The task was to identify which of 13 crystals that contain phosphorus has a density of 5.45 g/cm³ within 0.09 g/cm³. The density was computed successively for individual candidates with r2SCAN in the unnamed code. The following table gives the known mean atomic mass of each candidate.

| candidate | structure | mean atomic mass (u) |
|---|---|---|
| In2BAsP2 | Cm | 62.89 |
| KInP2S7 | C2 | 40.03 |
| GaP | zinc blende | 50.35 |
| Ga6Sb3As2P | Cm | 80.37 |
| SiSnP2 | I-42d | 52.19 |
| In6Bi2Sb3P | Cm | 125.26 |
| In4PN3 | P3m1 | 66.53 |
| In6Sb3As2P | Cm | 102.92 |
| Al6Sb3As2P | Cm | 59.00 |
| In4Sb3P | P-43m | 106.94 |
| Ba3ZnP2O | P4/mmm | 79.33 |
| Ga4InP5 | R3m | 54.86 |
| RhP2 | P2_1/c | 54.95 |

Among crystals that contain phosphorus, a higher mean atomic mass has mostly been found together with a higher density in earlier results, and the selection of candidates was guided accordingly.

The search started with Ga6Sb3As2P, whose density comes out as 5.28 g/cm³. To raise the result, we selected a crystal with a higher mean atomic mass: In6Sb3As2P, at 102.92 u. Its calculation yields 5.46 g/cm³. The search concludes with In6Sb3As2P, whose value of 5.46 g/cm³ meets the target after two runs.